The strain along [11-20] under uniaxial stress at which the volume per atom of TiNbSnS6 (P3m1) reaches 19.85 Å³, within 0.02 Å³, is determined from calculations with PBE+D3(BJ) in VASP. Runs can be carried out at -2, -1, 0, +1 and +2 % and at no other settings.

The first calculation, at −1 %, gives 19.52 Å³. Because stretching a crystal usually gives it more volume, and the current value is too low, the search was moved to 0 %. There, 19.64 Å³ was obtained. A straight line through the last two results reaches the target at about +1.7 %. The nearest available setting, +2 %, gives 19.86 Å³. Since the deviation from 19.85 Å³ is within the tolerance, this setting was accepted and the search was terminated after three runs.